Target band gap of Mg2ZnO3 (P-3m1): scan over biaxial strain in the (0001) plane

The task was to find the biaxial strain in the (0001) plane at which the band gap of Mg2ZnO3 (P-3m1) reached 5.274 eV, within 0.010 eV. This was answered with calculations using G0W0@PBE in ABINIT. Structural relaxation had been carried out earlier with PBEsol, and the relaxed structures were used as given. Runs could be carried out only at -2.4, -1.6, -0.8 and 0 %.

A first run was made at 0 %. It gave 5.048 eV. The first result, obtained at the end of the available range, was too low. Only one direction was left to search, and -1.6 % was tried next. It gave 5.207 eV. From the last two runs, a linear estimate placed the target near -2.27 %. We used the closest available setting, -2.4 %, and obtained 5.277 eV. This met the requirement, and no further runs were made.